# Value of pressure giving a required maximum zone-centre phonon frequency without LO shift for Ba2PbO4 (I4/mmm)

Runs with PET-OMat-S in UPET 0.3.1 determine at which pressure the maximum zone-centre phonon frequency without LO shift of Ba2PbO4 (I4/mmm) comes to 690.6 cm⁻¹, within 10.0 cm⁻¹. No settings other than 0, 5, 10, 15 and 20 GPa are available for runs.

A first run at 0 GPa yields 519.4 cm⁻¹. The result of the first run, made at an end of the range, is too low. Only settings on one side are left, and 5 GPa comes next, giving 586.1 cm⁻¹. A straight line through the last two runs reaches the target at about 12.8 GPa. The nearest available setting, 15 GPa, gives 693.8 cm⁻¹. The result is within the tolerance, and the search stops.

The table below gives every run in order of execution.

```
pressure (GPa)	max. phonon at Γ, no LO shift (cm⁻¹)
0	519.4
5	586.1
15	693.8
```